# Setting the lattice parameter a of Sr6TeCN2 (P4/mmm) through the pressure

This section determines, by calculation with PBEsol in GPAW, the pressure that gives Sr6TeCN2 (P4/mmm) a lattice parameter a of 4.840 Å to within 0.009 Å. At settings other than 0, 1.5, 3 and 6 GPa, no runs could be done.

Starting at 0 GPa, one obtains 5.010 Å.

The current result is too high, and pressure usually shortens the lattice parameters. This fixes the side on which the next setting is chosen. At 3 GPa the calculation gives 4.914 Å.

Drawing a straight line through the two most recent results gives an estimate of about 5.3 GPa. At the nearest available setting, 6 GPa, the value is 4.836 Å.

This lies within the tolerance, and the search ends after three runs.